Screening crystals that contain tin by their bulk modulus

The task is to find, among 11 crystals that contain tin, a crystal with a bulk modulus of 90.23 GPa, give or take 2.00 GPa. Calculations with PET-OMAD-S, carried out in UPET 0.3.1, are made for one candidate after another. From earlier calculations, we know the formation energy of each candidate. The values are collected in the table below.

| candidate | structure | formation energy (eV/atom) |
|---|---|---|
| CuAu3Sn2Sb2 | P2/m | -0.099 |
| Zn2Sn2Sb3P | C2 | -0.046 |
| Sn4Te2SeS | C2/m | -0.363 |
| Ge6Sn2TeSe7 | Pm | -0.270 |
| Cu2AgAuPd2Sn2 | Pm | -0.200 |
| NaBeAgSnSe4 | I-4 | -0.495 |
| InCuAu2Sn | P3m1 | -0.097 |
| SrAlSnH | P3m1 | -0.482 |
| SiSn3S8 | R-3m | -0.467 |
| CdSn5S6 | C2/m | -0.473 |
| Tl2SnSe3 | P-1 | -0.340 |

In earlier results for crystals that contain tin, a higher formation energy has mostly been accompanied by a higher bulk modulus. We use this trend to decide which of the candidates to examine. The search begins with Sn4Te2SeS, which yields 48.57 GPa. Being below the target, the result points toward a higher formation energy, so we calculate CuAu3Sn2Sb2 (-0.099 eV/atom) and find 89.43 GPa. With that, the search is over, since this crystal matches the target within the tolerance after two runs.